Picking a crystal by density from crystals of space group P-3m1 that contain silver

Target: a density of 5.702 g/cm³ (tolerance 0.200 g/cm³) among 17 crystals of space group P-3m1 that contain silver. I run r2SCAN in the unnamed code on one candidate after another.

The mean atomic mass of each candidate, known before the search:

| candidate | mean atomic mass (u) |
|---|---|
| LiAgB2C2 | 26.7 |
| Ag2GePbO4 | 69.9 |
| CuAgSn2 | 102.2 |
| TiAg | 77.9 |
| Ag3Sb | 111.3 |
| AgAuSn2 | 135.6 |
| CaLi2Ag3 | 62.9 |
| InAg3 | 109.6 |
| AlAg | 67.4 |
| AgPdSn2 | 112.9 |
| CuAgSb2 | 103.7 |
| ScAlAg2O4 | 44.0 |
| InAg | 111.3 |
| AgSn | 113.3 |
| GaAg9Sn2 | 106.5 |
| Al3Ag2 | 59.3 |
| InAg2Au | 131.9 |

My choice follows earlier results for crystals of space group P-3m1 that contain silver, in which a higher mean atomic mass mostly came with a higher density.

1. First candidate: Ag2GePbO4. Its density comes out as 7.617 g/cm³.
2. Too high. I switch to a lower mean atomic mass, choosing ScAlAg2O4 at 44.0 u: 5.897 g/cm³.

It matches 5.702 g/cm³ within the tolerance, so this is the crystal I wanted.